For Zn3Hg2Te3S2 (Cm), I want the share of Zn replaced by Mg that puts the lattice parameter a at 7.47 Å, within 0.01 Å. The runs use PBEsol in VASP. Runs were possible only at 0, 33.3, 50, 83.3 and 100 %, so the answer is limited to these settings.

The first run, at 83.3 %, gives 7.53 Å. That is too high, and from one run I cannot tell which way to go, so I make a second run at 100 %. It gives 7.55 Å. The last two runs, joined by a straight line, point to about 33 %. I take 33.3 % as the nearest setting and obtain 7.41 Å. A straight line through the last two runs reaches the target at about 62 %. The nearest available setting is 50 %, which gives 7.47 Å. That is close enough to the target of 7.47 Å, and the search ends here.